Finding a target volume per atom among crystals that contain nickel

I looked among 12 crystals that contain nickel for a volume per atom of 14.5 Å³, within 0.2 Å³. The volume per atom was calculated for one candidate after another, with LDA in SIESTA. For all candidates, the mean atomic mass was known beforehand. It is listed here.

<table>
<tr><th>candidate</th><th>structure</th><th>mean atomic mass (u)</th></tr>
<tr><td>Sc3NiC4</td><td>Immm</td><td>30.2</td></tr>
<tr><td>MgGaNi2</td><td>Heusler</td><td>52.9</td></tr>
<tr><td>NiO</td><td>R-3m</td><td>37.3</td></tr>
<tr><td>Ni3AuSn2</td><td>P6/mmm</td><td>101.7</td></tr>
<tr><td>NiPdIr2SiGe3</td><td>Pm</td><td>99.4</td></tr>
<tr><td>Zr2HfTi3Al2Ni</td><td>Amm2</td><td>68.6</td></tr>
<tr><td>ZrNi</td><td>Cmcm</td><td>75.0</td></tr>
<tr><td>Al3NiPt</td><td>P3m1</td><td>66.9</td></tr>
<tr><td>Ni3Ge</td><td>Cu3Au type</td><td>62.2</td></tr>
<tr><td>Ni2Pd5Si2Ge2</td><td>P3m1</td><td>77.4</td></tr>
<tr><td>NiAgIr2</td><td>P4/mmm</td><td>137.8</td></tr>
<tr><td>Zn6Ni5Au</td><td>Pmmm</td><td>73.6</td></tr>
</table>

For crystals that contain nickel, earlier results indicate that a higher mean atomic mass mostly goes with a larger volume per atom, and I chose the candidates with this in mind. For the first candidate, NiO, the volume per atom is 8.4 Å³. Too low, so I looked for a higher mean atomic mass and took Ni3AuSn2 (101.7 u). The result is 15.7 Å³. A straight line through the last two results puts the target at a mean atomic mass of about 91.1 u. Of the remaining candidates, NiPdIr2SiGe3 comes nearest, at 99.4 u. It gives 14.5 Å³. So this is the crystal that the search was meant to find, reached after three runs.